## Searching crystals of space group Imm2 for a target maximum zone-centre phonon frequency without LO shift

Our goal is a maximum zone-centre phonon frequency without LO shift of 785.0 cm⁻¹, within 20.0 cm⁻¹, among 10 crystals of space group Imm2. We run rev-vdW-DF2 in CP2K on one candidate at a time.

We already know the mean atomic mass of all candidates. Here it is:

| candidate | mean atomic mass (u) |
|---|---|
| B3As2P | 36 |
| Ga2InSb3 | 103 |
| Al3SbAs2 | 59 |
| W3MoTe8 | 139 |
| CsRbPdIBr5 | 95 |
| TaNbP2 | 84 |
| WMo3Te8 | 124 |
| In3SbAsP | 95 |
| B3AsP2 | 28 |
| Al3SbAsP | 51 |

The choice is guided by what earlier results show for crystals of space group Imm2: where the mean atomic mass is higher, the maximum zone-centre phonon frequency without LO shift is mostly lower.

Our first candidate, TaNbP2, gives a maximum zone-centre phonon frequency without LO shift of 396.7 cm⁻¹. To bring the result up, we choose B3AsP2, whose mean atomic mass of 28 u is lower. Its result is 791.0 cm⁻¹. That matches the target within the tolerance, and the search ends with this crystal.